# Finding among crystals of four elements a crystal with a target formation energy

Using SevenNet-l3i5 in SevenNet, we calculated the formation energy of one candidate at a time, looking among 15 crystals of four elements for a value of -1.029 eV/atom within 0.100 eV/atom.

The mean atomic mass of each candidate was already known and was listed in the table below.

| candidate | structure | mean atomic mass (u) |
|---|---|---|
| Cd3HgPd3Sn | Pm | 121.97 |
| Hf2SiGeO8 | Cmm2 | 48.81 |
| AgPbOF | P4/nmm | 87.52 |
| Sr2MgZnF8 | P4/mmm | 34.74 |
| Mn3GaCo3Sn | P4mm | 66.26 |
| CaMg2HgS4 | R3m | 52.19 |
| YBiSeO2 | Cmcm | 81.77 |
| TaAlN2O | C2/m | 50.39 |
| TiNi3PtSi | P3m1 | 74.52 |
| LiTi2AlO6 | Pmm2 | 22.57 |
| Sr3ZrHfO7 | I4mm | 53.71 |
| Li2TaNbSe6 | R3 | 76.16 |
| BaSrZr2O6 | Pmm2 | 50.34 |
| DyLuPt2Bi2 | P-4m2 | 190.93 |
| Mg2TiGeO6 | C2/m | 26.51 |

Earlier data on crystals of four elements showed a higher mean atomic mass mostly paired with a higher formation energy. The next candidate was chosen with this in mind.

We began with CaMg2HgS4 and obtained -1.182 eV/atom. The last value fell short of the target, so Sr3ZrHfO7, with its higher mean atomic mass of 53.71 u, was calculated next, giving -3.194 eV/atom. Against expectation, Sr3ZrHfO7 took the result further from the target. This showed that more than mean atomic mass was involved, and the search continued. Since the value was below the target, the search moved to a higher mean atomic mass with Cd3HgPd3Sn, at 121.97 u, which gave -0.272 eV/atom. From the last two results, a linear estimate gave a mean atomic mass of about 104.29 u. Of those not yet calculated, AgPbOF was nearest at 87.52 u. It gave -0.998 eV/atom. This crystal fell within the tolerance, so the search was complete after four runs.